One of 13 crystals that contain zinc is to be found whose mean nearest-neighbour distance is 2.522 Å, to within 0.040 Å. revPBE calculations in SIESTA 5.4.2 treat one candidate at a time. The mean atomic mass of each candidate is already known:

```
candidate     structure  mean atomic mass (u)
Mg2ZnO3            Immm                    27
Zn2SeS            P-6m2                    60
Zn2SnPb              Pm                   114
ZnS           rock salt                    49
ZnCd            WC type                    89
Zn2CdPb           F-43m                   113
ZnWO4              P2/c                    52
TaZn2       cubic Laves                   104
Mg3ZnCd2O6         C2/m                    38
ZnCd3O4           Pm-3m                    58
ZnSnN2             P3m1                    53
Zn2InN             Cmcm                    65
Hf2ZnPt            P4mm                   154
```

Earlier results for crystals that contain zinc show that those with a higher mean atomic mass mostly have a larger mean nearest-neighbour distance. This guides the choice.

Zn2CdPb is calculated first and gives 3.098 Å. The result is above the target. A lower mean atomic mass is needed, so ZnSnN2 (53 u) comes next and gives 2.088 Å. Linear estimate from the last two results: mean atomic mass about 79 u. The nearest remaining candidate, ZnCd at 89 u, gives 3.004 Å. Drawing a straight line through the last two results gives a mean atomic mass of about 70 u. The closest remaining crystal is Zn2InN, at 65 u, with 2.307 Å. After four runs, the search ends without a match. The results so far and the rule that guided the search put the wanted mean atomic mass between 65 u and 89 u, but no untried candidate falls in that range. The closest result was that of Zn2InN, at 2.307 Å.